The pressure is varied until the volume per atom of CdF2 (fluorite), calculated with LDA in ABINIT, lies within 0.040 Å³ of 11.565 Å³. The choice is limited to 0, 2.5, 5 and 10 GPa, since runs are possible only there.

The first result, at 0 GPa, is 12.385 Å³. The value so far is too high. Since pressure lowers the volume per atom, the next setting is 5 GPa, which gives 11.947 Å³. Through the last two results, a straight line meets the target at about 9.4 GPa, so the next run is at 10 GPa. It gives 11.586 Å³. That is close enough to 11.565 Å³. The search needed three runs in all.